The goal is a lattice parameter a of 5.4005 Å, within 0.0200 Å, for CoSi2 (fluorite), and the setting we vary is the share of Co replaced by Ru. All runs use PBEsol in the unnamed plane-wave code. Because runs can only be done at 0, 25, 75 and 100 %, the question has to be settled at one of these settings.

A first run at 75 % comes out at 5.5480 Å. That is above the target. To see which way the value moves, we also ran at 25 % and obtained 5.3927 Å. This lies within the tolerance of the target, so the search ends here, after two runs.